Determination of the share of Sn replaced by Pb at which Si3Ge2Sn3C4 (Cm) attains a target lattice parameter c

To locate the share of Sn replaced by Pb giving a lattice parameter c of 6.7559 Å (within 0.0200 Å) for Si3Ge2Sn3C4 (Cm), a series of PET-OMat-S calculations was run in UPET. The grid of settings comprised 0, 33.3, 66.7 and 100 % only.

The search began at 0 %, where the value was 6.3733 Å. The starting run was made at the end of the available range, and its value was too low. Only settings on one side were left, and 66.7 % was tried next. It gave 6.6395 Å. A linear estimate from the last two runs placed the target near 96 %, so the next run was made at 100 %, the closest available setting. It gave 6.7663 Å. With 6.7663 Å at 100 %, the target was reached after three runs.